## Co5CuAg2 (P3m1): finding the biaxial strain in the (0001) plane that gives the wanted volume per atom

At what biaxial strain in the (0001) plane does the volume per atom of Co5CuAg2 (P3m1) reach 12.69 Å³, within 0.02 Å³? We answer this with EAM calculations in LAMMPS 22 Jul 2025. Keep the available settings in mind. They are -2.25, -1.5, -0.75 and 0 %, and nothing in between.

First run: at 0 %, we get 12.92 Å³.

The last value was too high. Since stretching a crystal usually gives it more volume, the right move is toward −0.75 %. The result there is 12.81 Å³.

From the last two runs, a linear estimate puts the target at about −1.57 %. We take −1.5 %, the closest available. It gives 12.69 Å³.

Good, that is within the tolerance. No more runs are needed.